Screening crystals that contain niobium by Fermi velocity

The task was to find, among 12 crystals that contain niobium, one whose Fermi velocity was 8.391 ×10⁵ m/s within 0.200 ×10⁵ m/s. Candidates were calculated one at a time with optB88-vdW in VASP. The table below lists the mean nearest-neighbour distance of each candidate from earlier calculations.

```
candidate           mean nearest-neighbour distance (Å)
NbIr (P4/mmm)                                     2.814
TaNbRu2 (P4/mmm)                                  2.724
HfNbN2 (P-6m2)                                    2.265
TiNbN2 (P-6m2)                                    2.191
NbIr3 (Cu3Au type)                                2.784
TiNbMo2 (Heusler)                                 2.767
NbMo2 (I4/mmm)                                    2.759
NbMo (CsCl type)                                  2.794
NbP (WC type)                                     2.553
Nb2CN (P3m1)                                      2.048
TiNbAl2 (Heusler)                                 2.776
NbSi (Cmmm)                                       2.607
```

In earlier results for crystals that contain niobium, the Fermi velocity was mostly higher when the mean nearest-neighbour distance was larger. The candidates were chosen with this in mind.

We started with Nb2CN, which gave 3.433 ×10⁵ m/s. This was too low, so the next candidate had a larger mean nearest-neighbour distance: NbMo2, at 2.759 Å. It gave 7.503 ×10⁵ m/s. Since the result was too low, we chose NbMo, with a larger mean nearest-neighbour distance of 2.794 Å. It gave 8.366 ×10⁵ m/s. This was the crystal being looked for, and the search ended there.